**Screening zinc-doped crystals for a chosen substitution energy**

The task is to find which of 9 zinc-doped crystals reaches a substitution energy of 4.061 eV ±0.300 eV. Candidates are run one by one with PBEsol in the unnamed plane-wave code.

Each candidate's change in volume per atom, from earlier calculations:

| candidate | crystal structure | defect | change in volume (%) |
|---|---|---|---|
| TaNbAl2O8 | Cm | Zn-doped, cell of 36 atoms | 1.536 |
| Al3GaO6 | Cm | Zn-doped, cell of 30 atoms | 1.891 |
| SrTe | rock salt | Zn-doped, cell of 32 atoms | -0.181 |
| ThRhSi3 | I4mm | Zn-doped, cell of 25 atoms | 0.456 |
| CdGeAs2 | I-42d | Zn-doped, cell of 40 atoms | -1.012 |
| K2Ag2SiGeO6 | C2 | Zn-doped, cell of 36 atoms | -0.854 |
| Fe2Ni | Immm | Zn-doped, cell of 27 atoms | 0.551 |
| Li4FeCuCl8 | C2/m | Zn-doped, cell of 28 atoms | 0.629 |
| GaInBiAs | R3m | Zn-doped, cell of 28 atoms | -2.003 |

The choice uses a trend from earlier results for zinc-doped crystals: where the change in volume per atom is larger, the substitution energy is mostly higher too.

1. Zn-doped GaInBiAs goes first and gives a substitution energy of 0.176 eV.
2. Fell short. Next, Zn-doped SrTe, whose change in volume per atom is larger at -0.181 %, gives 3.938 eV.

This crystal fits, so the search stops.